Among 13 tin-doped crystals, the aim was to find one with a maximum gap near the Fermi level of 1.44 eV within 0.10 eV. The maximum gap near the Fermi level was calculated for one candidate at a time with PBEsol in the unnamed code.

For each candidate, the distance to the site's neighbours was already available from earlier calculations and is listed here.

```
candidate,crystal structure,defect,mean distance to neighbours (Å)
FeAsS,P2_1/c,"Sn-doped, cell of 36 atoms",2.49
Li2TaNbO6,R3,"Sn-doped, cell of 40 atoms",2.06
InS,–,"Sn-doped, sheet, cell of 36 atoms",2.66
Li2PNO2,Cmc2_1,"Sn-doped, cell of 36 atoms",1.97
Sc2Ge2Te4Se,Cm,"Sn-doped, cell of 36 atoms",3.04
BeTe,zinc blende,"Sn-doped, cell of 54 atoms",2.48
AlAs,wurtzite,"Sn-doped, cell of 48 atoms",2.67
ZrP2S6,P4_2/m,"Sn-doped, cell of 36 atoms",2.42
KNbO3,Amm2,"Sn-doped, cell of 40 atoms",2.07
Y2O3,C2/m,"Sn-doped, cell of 30 atoms",2.44
AlBO3,R-3c,"Sn-doped, cell of 40 atoms",2.19
Na3VO4,I-42m,"Sn-doped, +2.4% biaxial strain in the (001) plane, cell of 32 atoms",1.96
Al3Ga2Sb5,C2,"Sn-doped, cell of 30 atoms",2.84
```

The choice was guided by earlier results for tin-doped crystals, in which a larger distance to the site's neighbours mostly went with a smaller maximum gap near the Fermi level.

For Sn-doped BeTe, the first crystal calculated, the result was 0.99 eV. As the last result was too low, the search moved to a smaller distance to the site's neighbours and took Sn-doped ZrP2S6 (2.42 Å), giving 1.46 eV. This value agreed with the target of 1.44 eV within the tolerance, and the crystal was taken as the one sought.